## Tuning the density of LiZnP (half-Heusler) by pressure

Using PET-MAD-S 1.6 in UPET, we looked for the pressure at which the density of LiZnP (half-Heusler) comes to 3.69 g/cm³, allowing a deviation of 0.03 g/cm³. Calculations are available only at 0, 3, 6, 9 and 12 GPa, so the answer is limited to these settings.

A first calculation at 12 GPa yields 4.23 g/cm³.

Given that pressure raises the density, a value that is too high points toward 9 GPa, and the run there gave 4.11 g/cm³.

By a linear estimate from the last two results the target lies near -1.5 GPa, so the next run was at 0 GPa, the closest available, giving 3.69 g/cm³.

The result falls within the tolerance, so no further runs are needed. In total the search took three runs.

A complete list of these runs, in the order in which they were made, is given in the table that follows.

| pressure (GPa) | density (g/cm³) |
|---|---|
| 12 | 4.23 |
| 9 | 4.11 |
| 0 | 3.69 |